Which of 8 crystals that contain zirconium has a band gap of 1.033 eV, give or take 0.050 eV? To answer this, we calculate the band gap of one candidate after another, using r2SCAN+D3(BJ) in the unnamed code.

Before starting, we gather the mean nearest-neighbour distance of each candidate from earlier calculations in the following table.

```
candidate    structure  mean nearest-neighbour distance (Å)
ZrPt3S8          P-3m1                                2.410
ZrHf4Ta3Si8       Pmm2                                2.625
Zr3TiAl3Sn          Pm                                2.890
ZrHfS4            C2/m                                2.544
ZrPtSe4           P2/m                                2.573
ZrHfSn2S8           Pm                                2.541
Zr3HfO8          Pm-3m                                2.191
ZrSnSe4          P-3m1                                2.700
```

The choice of candidates is guided by earlier results for crystals that contain zirconium, in which a larger mean nearest-neighbour distance mostly comes with a smaller band gap.

1. We begin the search with ZrSnSe4, obtaining a band gap of 0.649 eV.
2. The result lies below the target. Following the rule of thumb, we pick a crystal whose mean nearest-neighbour distance is smaller, namely ZrHf4Ta3Si8 (2.625 Å), and obtain 0.000 eV.
3. The result for ZrHf4Ta3Si8 moved away from the target, against the rule of thumb, so the mean nearest-neighbour distance is not all that counts. We continue the search. Since we are below the target, the next candidate should have a smaller mean nearest-neighbour distance. We choose ZrPt3S8, whose mean nearest-neighbour distance is 2.410 Å, and get 1.002 eV.

This crystal is therefore the one we were looking for, and the search ends here.